The question for BaTiO3 (Amm2) is at which biaxial strain in the (001) plane its volume per atom reaches 12.88 Å³, within 0.03 Å³. We answer it with optB88-vdW calculations in VASP. We can run the calculation at -3, -2, -1 and 0 %, but not at settings between these values.

A first run at 0 % yields 13.26 Å³. Our current value was too high. Physics helps here: stretching a crystal usually gives it more volume. That fixes the side of the next setting, -2 %, and the run there gave 12.87 Å³. This result is inside the tolerance, so the search is complete. An interpolation between the runs puts the exact value of 12.88 Å³ at about -1.95 %.